### Which of the crystals that contain zirconium has the wanted mean nearest-neighbour distance

The target is a mean nearest-neighbour distance of 1.804 Å, within 0.030 Å. There are 16 crystals that contain zirconium to choose from. Candidates are calculated one by one, using MACE-MPA-0 in MACE. The table below shows the known mean atomic mass of each candidate.

```
candidate   structure  mean atomic mass (u)
ZrNb2H4        I4_1/a                    40
ZrTaSiGe         Pmmm                    93
ZrNbSiGe         Pmmm                    71
ZrSiO4           P2/c                    31
NaScZr2O6        Amm2                    35
ZrAlInNi2        Cmmm                    70
ZrTiN2         P4/nmm                    42
ZrTiN2           Pmmn                    42
ZrHfTi2O8          C2                    41
KZrTiBiO6          Cm                    48
ZrSn2Pb3O9     P4/mmm                    73
Zr4HfO10         R-3m                    47
ZrSnC2           P3m1                    58
SrCaZrSnO6     P4/mmm                    43
ZrTiO4             C2                    34
ZrTiGe2O8        C222                    34
```

Among crystals that contain zirconium, a higher mean atomic mass mostly goes with a larger mean nearest-neighbour distance. Earlier results show this. We use it to pick the next candidate.

First comes ZrHfTi2O8. Its result is 1.948 Å.

Too high. The next candidate needs a lower mean atomic mass. That is ZrTiO4, at 34 u. Its result is 1.952 Å.

The result for ZrTiO4 moved away from the target. This goes against the rule of thumb. So the mean atomic mass is not all that counts. The search goes on. With the result above the target, the next choice is ZrSiO4, which has a lower mean atomic mass of 31 u. Its result is 1.810 Å.

This crystal meets the target of 1.804 Å. The search is complete.